Matching a required minimum direct gap within crystals that contain sulfur

Of 11 crystals that contain sulfur, which reaches a minimum direct gap of 2.010 eV, within 0.070 eV? Calculations with PBEsol+D3(BJ) in Quantum ESPRESSO answer this, one candidate at a time. The crystal structures had been relaxed with r2SCAN before these calculations.

The following table gives the known mean atomic mass of each candidate.

| candidate | structure | mean atomic mass (u) |
|---|---|---|
| SnS2 | Fd-3m | 60.94 |
| Mg2Zn2CdS5 | I-4m2 | 45.21 |
| MgCd2HgS4 | I-42m | 72.24 |
| Zn4SeS3 | P-43m | 54.58 |
| MgZn2CdS4 | P3m1 | 49.46 |
| La4SeS3O4 | Cm | 66.23 |
| SrS2 | I4/mmm | 50.58 |
| Zn6TeSeS4 | P3m1 | 60.59 |
| Zn4TeSeS2 | P3m1 | 66.53 |
| Cd4SeS3 | P-43m | 78.10 |
| CaSO4 | Cmcm | 22.69 |

The choice is guided by earlier results for crystals that contain sulfur: a higher mean atomic mass usually comes with a smaller minimum direct gap. The first candidate is SrS2, with a minimum direct gap of 1.665 eV. The value lies below the target, so MgZn2CdS4 is chosen for its lower mean atomic mass, 49.46 u. It yields 1.539 eV. Contrary to the rule of thumb, the result for MgZn2CdS4 moved away from the target, which shows that mean atomic mass is not all that counts. To bring the value up, Mg2Zn2CdS5 is chosen for its lower mean atomic mass of 45.21 u. It yields 1.972 eV. The result is within the tolerance. This crystal is the one sought, found after three runs.